We look for the biaxial strain in the (001) plane that brings the mean nearest-neighbour distance of SiGe5N8 (Cc) to 1.7927 Å, to within 0.0010 Å, with r2SCAN calculations run in the unnamed plane-wave code. Calculations are limited to the settings -2.4, -1.6, -0.8 and 0 %.

We start at 0 % and obtain 1.7949 Å. The value so far is too high. Since stretching a crystal usually moves its atoms apart, the next setting is -1.6 %, which gives 1.7845 Å. The target lies between the results at -1.6 % and 0 %, so the next run is at -0.8 %: 1.7897 Å. The target 1.7927 Å is bracketed by the neighbouring settings -0.8 % and 0 %, but neither result is close enough, so the search stops without a hit. 0 % is closest at 1.7949 Å. Interpolating linearly yields about -0.34 %.

Table of the runs described above, in the order made:

```
strain (%)  mean nearest-neighbour distance (Å)
0                                        1.7949
-1.6                                     1.7845
-0.8                                     1.7897
```